To determine the biaxial strain in its plane at which ZrSnF6 (single layer) attains a minimum direct gap of 6.557 eV, within 0.004 eV, a series of HSE06@PBE calculations was carried out in GPAW 26.7.0. Before the calculations, the structures were relaxed with PBE. Only the settings -1, -0.5, 0, +0.5 and +1 % can be examined, as the runs are restricted to these values.

A first run at 0 % produces 6.520 eV. The value is too low, but the direction of the required change is not yet known. A calculation at −1 % gives 6.431 eV. According to a linear estimate from the last two runs, the target lies near +0.42 %. At +0.5 %, the nearest setting available, the calculation yields 6.554 eV. This is close enough to the target of 6.557 eV, and the search ended after three runs.